Choice of pressure for a target product of resistivity and mean free path in ScAg (CsCl type)

Task: find the pressure that brings the product of resistivity and mean free path of ScAg (CsCl type) to 10.057 ×10⁻¹⁶ Ω m² (tolerance 0.050 ×10⁻¹⁶ Ω m²). Method: PBEsol, program: the unnamed code. The calculations are restricted to the settings 0, 2.5, 5, 7.5 and 10 GPa.

Starting at 0 GPa gives 10.193 ×10⁻¹⁶ Ω m². The first run used a setting at one end of the range, and its value was too high. Only settings on one side remain, so the next run uses 5 GPa. It gives 9.710 ×10⁻¹⁶ Ω m². A line through the last two points meets the target at about 1.4 GPa. The run at 2.5 GPa, the nearest setting, yields 10.042 ×10⁻¹⁶ Ω m². The deviation from the target 10.057 ×10⁻¹⁶ Ω m² is within the tolerance. The search ends here.